For C (diamond), the biaxial strain in the (001) plane that gives a mean nearest-neighbour distance of 1.527 Å within 0.001 Å is determined with GFN1-xTB, using tblite 0.8.0. Calculations can be carried out at -1.5, -1, -0.5 and 0 % and at no other settings.

The search is started at 0 %, where 1.535 Å is obtained.

The value obtained so far is too high. Since stretching a crystal usually moves its atoms apart, -0.5 % was run next, and 1.531 Å was obtained.

From a straight line through the two most recent results, the target is expected near -1.00 %. At -1 %, the closest available setting, 1.527 Å is obtained.

This lies within the tolerance of the target, and the search is stopped here.